Search among crystals of three elements for a target phonon-limited resistivity at 300 K

Goal: find among 15 crystals of three elements a crystal whose phonon-limited resistivity at 300 K is 10.8 μΩ cm, within 2.0 μΩ cm. Each candidate was calculated separately with PBEsol in the unnamed plane-wave code.

Each candidate's Drude plasma energy had been calculated earlier. These values are given below.

| candidate | structure | Drude plasma energy (eV) |
|---|---|---|
| NbVN2 | P3m1 | 3.2 |
| TiNb2C3 | P-3m1 | 6.2 |
| GaMo2C | R3m | 5.1 |
| MgNiSb | half-Heusler | 5.9 |
| TaCo2Ru | P4/mmm | 5.3 |
| ZrTi2N3 | P-3m1 | 7.1 |
| Al2CoAg | Heusler | 6.0 |
| HfMoSi | Ima2 | 2.3 |
| Hf2PC | R-3m | 5.2 |
| Ti2VC3 | I4/mmm | 4.5 |
| TiNbMo2 | F-43m | 7.7 |
| Nb2PtSi2 | Immm | 3.5 |
| Al3Rh2Ru | P4/mmm | 4.9 |
| Al2RhIr | P3m1 | 5.9 |
| MgNbPt2 | P4/mmm | 5.5 |

Among crystals of three elements, a higher Drude plasma energy had mostly gone with a lower phonon-limited resistivity at 300 K in earlier results, and we chose candidates accordingly. For TaCo2Ru, the first candidate, the result was 16.3 μΩ cm. This was too high, so a crystal with a higher Drude plasma energy came next: MgNiSb, whose Drude plasma energy is 5.9 eV. It gave 8.0 μΩ cm. The result fell short of the target, so we went to MgNbPt2, whose Drude plasma energy of 5.5 eV is lower. It gave 9.2 μΩ cm. It was within the tolerance, so this crystal was the one sought and the search stopped.